### Finding the right biaxial strain in the (001) plane for a chosen volume per atom in ZrWMo (Imma)

Calculations with EAM, run in LAMMPS, are used here to find the biaxial strain in the (001) plane that brings the volume per atom of ZrWMo (Imma) to 18.26 Å³ within 0.02 Å³. Runs are possible at -0.5, 0, +0.5 and +1 %, and at no other settings.

The search opens at 0 %, with a result of 18.37 Å³.

The result so far is too high, and physics points the way: stretching a crystal usually gives it more volume. Moving accordingly to -0.5 % gives 18.27 Å³. That meets the target within the tolerance, so no further runs are needed.